### A search over biaxial strain in the (001) plane for a target volume per atom of LuTaSi2O8 (I-4)

We determine the biaxial strain in the (001) plane for which the volume per atom of LuTaSi2O8 (I-4) equals 10.07 Å³ within 0.02 Å³, and we do so by running MACE-MPA-0+D3(BJ) calculations in MACE. The calculations are possible at -1.2, 0, +1.2 and +2.4 % and at no other setting.

We start at 0 % and obtain 9.82 Å³. So far the result is too low. We know that stretching a crystal usually gives it more volume. This points to +1.2 %, which yields 9.95 Å³. A straight line through the last two runs reaches the target at about +2.3 %. The nearest available setting is +2.4 %, which gives 10.08 Å³. This meets the target of 10.07 Å³ within the tolerance, and the search finishes after three runs.

Here are all the runs described above, listed from first to last:

\begin{tabular}{lr}
\hline
strain (\%) & volume per atom (Å³) \\
\hline
0 & 9.82 \\
1.2 & 9.95 \\
2.4 & 10.08 \\
\hline
\end{tabular}